## Selecting among crystals that contain lead by effective hole mass

Using r2SCAN in VASP, the effective hole mass was computed candidate by candidate to find, among 12 crystals that contain lead, one at 2.102 mₑ within 0.070 mₑ. For each candidate, the minimum direct gap had been obtained in earlier calculations. These values are shown below.

```
candidate            minimum direct gap (eV)
ZrPbN2 (P4/nmm)                          1.0
ZrTiPb2O6 (I4/m)                         2.7
HfTi2Pb3O9 (P4/mmm)                      2.0
Hg2Pb3S5 (C2/m)                          0.8
Zr2SnPbO6 (Pmm2)                         2.0
Ti4Pb2O9F2 (C2/m)                        3.0
Ti2SnPbO6 (Amm2)                         1.9
MgWPb2O6 (Fm-3m)                         3.0
ZrSnPb2O6 (Amm2)                         3.0
Zn2Pb6Se5S3 (Pm)                         1.0
GePbH2O4 (I-42d)                         4.5
CdPbSe2 (I4/mcm)                         0.3
```

For crystals that contain lead, earlier results indicated that the effective hole mass was mostly larger when the minimum direct gap was larger. The choice of candidates followed this trend.

The first candidate was Zn2Pb6Se5S3, with a calculated effective hole mass of 0.778 mₑ. As the result was too low, Ti4Pb2O9F2 followed, with a larger minimum direct gap of 3.0 eV. It gave 2.116 mₑ. The result met the target of 2.102 mₑ within the tolerance, and this crystal was taken as the one sought.